**Finding the biaxial strain in the (001) plane that gives In2SiGeO7 (Cm) the desired volume per atom**

This section follows a search for the biaxial strain in the (001) plane that brings the volume per atom of In2SiGeO7 (Cm) to 12.67 Å³, with a tolerance of 0.01 Å³, based on PBEsol runs in VASP 6.6.1. Runs are available at 0, +0.8, +1.6 and +2.4 % and at no other settings, which means the setting in question can only be one of these.

The first run, at 0 %, gives 12.48 Å³.

It is known that stretching a crystal usually gives it more volume. With the current value too low, this pointed the search toward +0.8 %, and the run there gave 12.57 Å³.

Drawing a straight line through the two most recent points puts the target at roughly +1.69 %, and the run at +1.6 %, the nearest available setting, yields 12.67 Å³.

Since the value is within the tolerance, the search ends at this run, having used three runs in total.